This search looks for the pressure at which HgF2 (fluorite) has a minimum direct gap of 2.61 eV, within 0.01 eV. Each run uses G0W0@PBE in ABINIT 10.8.3. The structures used here come from an earlier relaxation with PBEsol. Runs are available only at 0, 2.5, 5 and 10 GPa.

The first setting is 0 GPa. It gives 2.56 eV.

The starting setting was the most extreme one available. Its value fell short of the target. Settings on the far side do not exist, so the search moved the other way. With 5 GPa, the value is 2.65 eV.

A straight line through the last two runs reaches the target at about 2.8 GPa. The nearest available setting is 2.5 GPa. It gives 2.61 eV.

The target of 2.61 eV is reached within the tolerance. The search ends here after three runs.